Finding a crystal with the wanted effective electron mass among crystals that contain yttrium

Among 11 crystals that contain yttrium, we look for an effective electron mass of 0.18 mₑ, within 0.03 mₑ. One candidate at a time, r2SCAN calculations in VASP give the effective electron mass.

Earlier calculations give the band gap for every candidate, as the following table shows.

| candidate | structure | band gap (eV) |
|---|---|---|
| YAlIn2N4 | Ama2 | 1.1 |
| La2Y2Sc2O9 | P3m1 | 3.3 |
| LuYAl2O6 | P2_1/c | 3.6 |
| Y2GaInN4 | Pm | 1.0 |
| YScIn2N4 | Pm | 1.6 |
| YSc2GaN4 | I4/mmm | 0.9 |
| YZrNO2 | Pmma | 1.3 |
| YSc2Al3N6 | P2/m | 1.2 |
| YScBN3 | Pm | 1.3 |
| LaYAl2O6 | Pmma | 4.5 |
| LaYZr2O7 | Imma | 3.9 |

The choice of candidates follows earlier results for crystals that contain yttrium, in which those with a larger band gap mostly show a larger effective electron mass.

1. For LuYAl2O6, the first candidate, we get 0.42 mₑ.
2. The result is too high. Next comes YScIn2N4, whose band gap is smaller at 1.6 eV, and it yields 0.26 mₑ.
3. This is too high, so we move to a crystal with a smaller band gap: YZrNO2, with 1.3 eV. It gives 0.47 mₑ.
4. The result for YZrNO2 moves away from the target, against the rule of thumb, so the band gap does not decide everything. Since the value is too high, we try Y2GaInN4, which has a smaller band gap (1.0 eV). It gives 0.14 mₑ.
5. The result is too low. Next comes YAlIn2N4, whose band gap is larger at 1.1 eV, and it yields 0.16 mₑ.

So this crystal is the one we look for, found after five runs.